### Volume per atom of GePbP2 (P3m1) as a function of biaxial strain in the (0001) plane

Aim: find the biaxial strain in the (0001) plane at which GePbP2 (P3m1) has a volume per atom of 25.241 Å³, within 0.090 Å³. Method: PBE+D3(BJ), run in GPAW. Runs are possible only at -3.6, -2.4, -1.2 and 0 %.

The first run, at 0 %, gives 26.910 Å³.

The value so far is too high. Since stretching a crystal usually gives it more volume, the next setting is -1.2 %, on the side this points to. It gives 26.385 Å³.

On a linear estimate the target lies at about -3.8 %. The nearest setting that can be used is -3.6 %. It gives 25.196 Å³.

That meets the target of 25.241 Å³ within the tolerance, so no further runs are needed.